## Search over biaxial strain in the (111) plane for a target in-plane stress in Li2Se (antifluorite)

For Li2Se (antifluorite), runs with MS2 in GPAW search for the biaxial strain in the (111) plane that brings the in-plane stress to -1.941 GPa, within 0.200 GPa. Runs are possible only at -2, -1, +1 and +2 %.

At +1 %, the first run gives 0.841 GPa. So far the result is too high. Because more stretching needs more tensile stress, the search turns to -2 %. The run there gives -1.923 GPa. This falls within the tolerance, so the search for -1.941 GPa ends with two runs.